The aim was to find, among 13 crystals of space group Cmmm, one whose density is 9.7 g/cm³ to within 0.2 g/cm³. I used MACE-MPA-0+D3(BJ) in MACE and calculated one candidate at a time. I already had the mean atomic mass for each candidate, as given below.

```json
[
  {"candidate": "Lu3TaO7", "mean atomic mass (u)": 74},
  {"candidate": "BaSrO4", "mean atomic mass (u)": 48},
  {"candidate": "VGaO4", "mean atomic mass (u)": 31},
  {"candidate": "TiSiO4", "mean atomic mass (u)": 23},
  {"candidate": "TaSbO4", "mean atomic mass (u)": 61},
  {"candidate": "Y2AlGaN4", "mean atomic mass (u)": 41},
  {"candidate": "TiBr2F2", "mean atomic mass (u)": 49},
  {"candidate": "Sc3AlN4", "mean atomic mass (u)": 27},
  {"candidate": "ZrTi3S8", "mean atomic mass (u)": 41},
  {"candidate": "Ti3GeO8", "mean atomic mass (u)": 29},
  {"candidate": "SiGeSn2O8", "mean atomic mass (u)": 39},
  {"candidate": "HfTeO4", "mean atomic mass (u)": 62},
  {"candidate": "ZrTi2Pb3O9", "mean atomic mass (u)": 64}
]
```

I relied on a trend seen in earlier results for crystals of space group Cmmm: where the mean atomic mass is higher, the density is mostly higher as well.

A first run for HfTeO4 gives 7.6 g/cm³. Too low, so I looked for a higher mean atomic mass and took Lu3TaO7 (74 u). The result is 9.6 g/cm³. I therefore take this crystal as the answer to the search, after two runs in total.